The density of states near the Fermi level of crystals that contain lanthanum: selection of a crystal with the wanted value

Which of 13 crystals that contain lanthanum has a density of states near the Fermi level of 1.238 states/eV per atom, within 0.030 states/eV per atom? Candidates are calculated one after another with SCAN in VASP. All structures had been relaxed with r2SCAN before the values were calculated. For each candidate, the known mean atomic mass is given in the following table.

```
candidate         structure  mean atomic mass (u)
LaPd2As2             I4/mmm                100.32
LaIn2                  Imma                122.85
LaPtSn         half-Heusler                150.90
LaAl2                P6/mmm                 64.29
LaYTi2O6             P4/mmm                 41.95
La2Sb                I4/mmm                133.19
La3Si2               P4/mbm                 94.58
LaTi2BiO6               R32                 53.96
LaCd2                P6/mmm                121.24
LaIrP                I4_1md                120.70
LaNi2Si                R-3m                 71.10
LaTiO3     cubic perovskite                 46.95
LaTiTeO2             P4/mmm                 69.28
```

Earlier results for crystals that contain lanthanum show that those with a higher mean atomic mass mostly have a higher density of states near the Fermi level. This is used to guide the choice of candidates. LaPtSn is calculated first, giving 1.872 states/eV per atom. Since the value is too high, La3Si2 is calculated next for its lower mean atomic mass of 94.58 u. The result is 1.000 states/eV per atom. A linear estimate from the last two results places the target near a mean atomic mass of 109.95 u. The closest remaining candidate, LaPd2As2 at 100.32 u, yields 0.312 states/eV per atom. The result for LaPd2As2 moved away from the target, against the rule of thumb, so the mean atomic mass is not all that counts. The search is continued. Since the value is too low, La2Sb is calculated next for its higher mean atomic mass of 133.19 u. The result is 1.234 states/eV per atom. This matches 1.238 states/eV per atom within the tolerance, so the search is concluded with this crystal.